### Finding the biaxial strain in the (001) plane that gives TiO2 (I4_1/amd) a target band gap

Calculations with LDA, done in CP2K, are used to find the biaxial strain in the (001) plane at which the band gap of TiO2 (I4_1/amd) comes to 1.93 eV, within a tolerance of 0.02 eV. For reference, the available settings are -1.6, -0.8, 0, +0.8 and +1.6 %, and no others.

The search starts at 0 %, with a result of 2.01 eV. This is too high. One run does not show which way to go, so a second run is made at +0.8 %. It gives 1.92 eV. This lies within the tolerance, so the search ends after two runs.